We want to find the biaxial strain in the (10-10) plane at which Ga3AlN4 (P3m1) has a minimum direct gap of 2.245 eV, to within 0.020 eV, using PBEsol calculations in the unnamed code. Calculations are available only at the following settings: -0.5, 0, +0.5 and +1 %.

A first calculation at 0 % yields 2.283 eV. The value is above the target, but a single run does not show the direction, so we try -0.5 % next and obtain 2.317 eV. A straight line through the last two runs reaches the target at about +0.56 %. The nearest available setting is +0.5 %, which gives 2.197 eV. No available setting reaches the target of 2.245 eV within the tolerance. The neighbouring settings 0 % and +0.5 % give results on either side of the target, but both fall outside it. The closest is 0 %, with 2.283 eV. A straight line between the two results would reach the target at about +0.22 %.